At what pressure does the minimum direct gap of ScTaSn2O6 (Fm-3m) reach 2.77 eV, to within 0.01 eV? We answer this with calculations using HSE06 in VASP 6.6.1. All geometries were taken from earlier relaxations with r2SCAN. The calculations can be carried out only at the following settings: 0, 5, 10 and 20 GPa.

The first run, at 10 GPa, gives 2.71 eV. We are below the target, but with only one point we cannot say which way to move. A run at 0 GPa gives 2.77 eV. This is within the tolerance, so the search stops here.